The aim here is to find the biaxial strain in the (10-10) plane at which Mo2C (CdI2 type) has a Fermi velocity of 6.27 ×10⁵ m/s, within 0.02 ×10⁵ m/s, using PBEsol calculations in the unnamed code. The permitted settings are fixed at -1.5, -0.75, 0, +0.75 and +1.5 %, and no other values can be requested.

Starting at +1.5 % gives a value of 6.16 ×10⁵ m/s. With the first run at the limit of the range giving too low a value, the remaining settings all lie on one side of it. Of these, +0.75 % is taken next. The result is 6.28 ×10⁵ m/s. With this value inside the tolerance, the workflow finishes.